Goal: a uniaxial stress of -1.79 GPa for InP (zinc blende), within 0.20 GPa, by tuning the strain along [111] under uniaxial stress. Calculations: GFN1-xTB in tblite 0.8.0. Runs are possible at -2, -1, +1 and +2 % and at no other setting.

Run 1 at -1 %: -0.85 GPa.

So far the result is too high. I know that more stretching needs more tensile stress, so the next setting to try was -2 %. It gave -1.71 GPa.

This one is within tolerance: -1.71 GPa at -2 %, after two runs.